### Finding a crystal with a given band gap among crystals of space group Cc

This search looks through 9 crystals of space group Cc for a band gap of 1.4 eV, within 0.1 eV. I ran LDA calculations in GPAW for one candidate after another. The table below gives the mean nearest-neighbour distance of each candidate, taken from earlier calculations.

\begin{tabular}{lr}
\hline
candidate & mean nearest-neighbour distance (Å) \\
\hline
Ga3As2P & 2.384 \\
Nb3AsP2 & 2.504 \\
Ga2S3 & 2.250 \\
Al3AsP2 & 2.367 \\
Be3Te2S & 2.193 \\
Pd4Ge2SnPb & 2.546 \\
Al3BP4 & 2.153 \\
Ga2Te3 & 2.576 \\
Al3GaP4 & 2.353 \\
\hline
\end{tabular}

Among crystals of space group Cc, earlier results indicate that a larger mean nearest-neighbour distance usually comes with a smaller band gap. This tells me which candidate to try.

I began with Ga2Te3, whose band gap I calculated as 0.5 eV.

Since the value falls short of the target, I took Al3AsP2, whose mean nearest-neighbour distance is smaller at 2.367 Å. The result was 1.4 eV.

That matches the target of 1.4 eV within the tolerance, so this is the crystal I was after.